### Pressure needed for a chosen density in AlRu (CsCl type)

Target: a density of 8.361 g/cm³ for AlRu (CsCl type), within 0.020 g/cm³. Setting: pressure. Method: r2SCAN in GPAW 26.7.0. Runs can be done only at 0, 3, 6 and 12 GPa, and at no other settings.

At 0 GPa, the first result is 7.973 g/cm³.

The current value is too low. It is known that pressure raises the density, so 6 GPa is the sensible next setting. It gives 8.181 g/cm³.

A straight line through the last two runs reaches the target at about 11.2 GPa. The nearest available setting is 12 GPa, which gives 8.372 g/cm³.

Close enough to 8.361 g/cm³, so no further runs are needed.